At which biaxial strain in the (0001) plane does the density of Si4SnC5 (P3m1) reach 4.04 g/cm³, to within 0.01 g/cm³? Calculations with GFN1-xTB in tblite answer this. The choice is restricted to -0.75, 0, +0.75 and +1.5 %.

The search begins at 0 %, which gives 4.15 g/cm³. The value so far is too high. Since stretching a crystal usually lowers its density, the next setting is +1.5 %, on the side this points to. It gives 4.05 g/cm³. The result is within the tolerance. The search is complete after two runs.